This entry determines the biaxial strain in the (0001) plane at which CdHgS2 (R3m) attains a mean nearest-neighbour distance of 2.5542 Å, within a tolerance of 0.0020 Å. The calculations use r2SCAN and were run in VASP. Only the settings -2.4, -1.2, 0, +1.2 and +2.4 % are accessible to calculation.

The search begins at −1.2 %, where the value obtained is 2.5441 Å. The next run uses +1.2 % and gives 2.5656 Å. This setting was chosen because the value so far was too low, and stretching a crystal usually moves its atoms apart. According to a straight line through the last two points, the target lies at about −0.1 %. Of the available settings, 0 % is nearest. It yields 2.5551 Å. The deviation from the target is within the tolerance, and the search ends here.